# Search over strain along [001] under uniaxial stress for a target volume per atom of Al5Co2PtRu2 (P4mm)

At which strain along [001] under uniaxial stress does the volume per atom of Al5Co2PtRu2 (P4mm) come to 12.952 Å³, to within 0.010 Å³? Calculations with MACE-MPA-0 in MACE are used to find out. Permitted settings for the runs: -2.4, -1.2, 0, +1.2 and +2.4 %.

The first run, at 0 %, gives 13.013 Å³. Stretching a crystal usually gives it more volume, and the value so far is too high. The next run accordingly uses -1.2 % and yields 12.953 Å³. The deviation from the target is within the tolerance, which ends the search.